This example shows how to search 9 crystals of two elements for a transverse speed of sound of 2.172 km/s, to within 0.040 km/s, by calculating the transverse speed of sound of one candidate at a time with MEAM in LAMMPS.

Before we start, here is the mean atomic mass of each candidate, which is known in advance.

| candidate | structure | mean atomic mass (u) |
|---|---|---|
| AlN | NiAs type | 20.5 |
| Ni8W | I4/mmm | 72.6 |
| FePd | R-3m | 81.1 |
| CoCu | NiAs type | 61.2 |
| Ni5Pd | C2/m | 66.6 |
| Cu4Pt | R-3m | 89.9 |
| Pd8Mo | I4/mmm | 105.3 |
| MnFe3 | P2/m | 55.6 |
| MnCo3 | P-6m2 | 57.9 |

In earlier results for crystals of two elements, the mean atomic mass and the transverse speed of sound mostly move in opposite directions, with a higher mean atomic mass going with a lower transverse speed of sound. This tells us which candidate to pick.

The first candidate is AlN. Its transverse speed of sound comes out as 6.196 km/s. We are above the target, so we go to Pd8Mo, whose mean atomic mass is higher at 105.3 u. This gives 2.170 km/s. That is within the tolerance. Pd8Mo has the required value, 2.170 km/s, found in two runs.